The task is to find which of 14 crystals of three elements has a maximum zone-centre phonon frequency without LO shift of 888 cm⁻¹, within 30 cm⁻¹. The maximum zone-centre phonon frequency without LO shift is calculated for one candidate at a time with PBE in the unnamed plane-wave code.

Earlier calculations provide the volume per atom for every candidate, as given in the following table.

| candidate | volume per atom (Å³) |
|---|---|
| Al3InO6 (Cm) | 10.88 |
| GaSb3N4 (P-43m) | 17.12 |
| MgZnTe2 (P3m1) | 31.99 |
| In2CS (R3m) | 21.55 |
| ZnHg2Te3 (C2) | 31.85 |
| Hg2AsBr (R-3m) | 26.64 |
| Be3HgO4 (I-42m) | 9.21 |
| MgSiO3 (C2/m) | 10.38 |
| ZnBe3O4 (Amm2) | 8.61 |
| ScPS4 (I-4) | 25.61 |
| TiNbN2 (R-3m) | 10.19 |
| Ti2MnRu (P4/mmm) | 13.96 |
| AlCuO2 (P3m1) | 11.46 |
| AgBiO2 (P4mm) | 16.42 |

In earlier work on crystals of three elements, crystals with a larger volume per atom have mostly shown a lower maximum zone-centre phonon frequency without LO shift. The next candidate is chosen with this in mind. The search began with ScPS4. Its maximum zone-centre phonon frequency without LO shift came out as 517 cm⁻¹. The value lies below the target. The next calculation was for Ti2MnRu, which has a smaller volume per atom (13.96 Å³), and the result was 336 cm⁻¹. For Ti2MnRu, the result moved in the wrong direction. This shows that the volume per atom is not all that matters. The search continues with the remaining candidates. As the value is too low, the search moved to a smaller volume per atom, choosing Be3HgO4 (9.21 Å³). The calculation gave 668 cm⁻¹. Too low. Following the rule of thumb, ZnBe3O4 was chosen next for its smaller volume per atom of 8.61 Å³, and it gave 885 cm⁻¹. The result matches the target of 888 cm⁻¹, so this is the crystal that was looked for. The search took four runs.